This section shows how to search a set of 9 films with (110) faces for an ionisation energy of 4.9 eV, within 0.1 eV. The ionisation energy of each candidate is calculated in turn with r2SCAN in the unnamed plane-wave code.

Earlier calculations have already given the mean nearest-neighbour distance of every candidate. These values are collected in the following table.

| candidate | crystal structure | film | mean nearest-neighbour distance (Å) |
|---|---|---|---|
| ZnBeTe2(110) | I-42d | 10.3 Å | 2.4659 |
| CdSiP2(110) | I-42d | 6.0 Å | 2.2806 |
| In2Ge2O7(110) | C2/m | 5.2 Å | 1.8157 |
| TiO2(110) | P4_2/mnm | 6.5 Å | 1.8473 |
| K3Ag2Cl5(110) | – | 11 Å, Ag at the surface | 2.8462 |
| Ca2Ge3O8(110) | C2/m | 15.4 Å | 1.8924 |
| GaAlSb2(110) | I-42d | 17.4 Å | 2.6519 |
| KNaSe(110) | half-Heusler | 5.2 Å | 2.9695 |
| Cs4TlCl5(110) | I4 | 15.1 Å | 3.2914 |

For films with (110) faces, earlier results suggest a simple rule: where the mean nearest-neighbour distance is larger, the ionisation energy is mostly lower. We let this rule guide the search.

The first candidate is CdSiP2(110), with a calculated ionisation energy of 5.5 eV. Since the value is too high, the next candidate should have a larger mean nearest-neighbour distance. We take ZnBeTe2(110) (2.4659 Å) and find 5.5 eV. We are above the target, so we look for a larger mean nearest-neighbour distance. The choice falls on GaAlSb2(110), with 2.6519 Å, which gives 4.9 eV. This crystal meets the target within the tolerance, which concludes the search.